Target lattice parameter c for GaIn3P4 (Amm2): a scan over share of P replaced by As

The target is a lattice parameter c of 11.99 Å for GaIn3P4 (Amm2), with a tolerance of 0.02 Å. The setting varied is the share of P replaced by As. Each run uses PBE+D3(BJ) in VASP. Runs were possible only at the settings 0, 25, 50, 75 and 100 %.

Run one is at 100 %, with a result of 12.03 Å. Since the first setting lies at one end of the range, a result that is too high leaves only one side open. The search moves to 50 %. This run gives 11.80 Å. The runs at 50 % and 100 % lie on opposite sides of the target. The next setting, 75 %, lies between them. It yields 11.92 Å. Between 75 % and 100 % there is no further setting to try. The target of 11.99 Å falls between their results, yet neither is close enough. Of the two, 100 % comes closest with 12.03 Å. A straight line through both results crosses the target at roughly 91 %.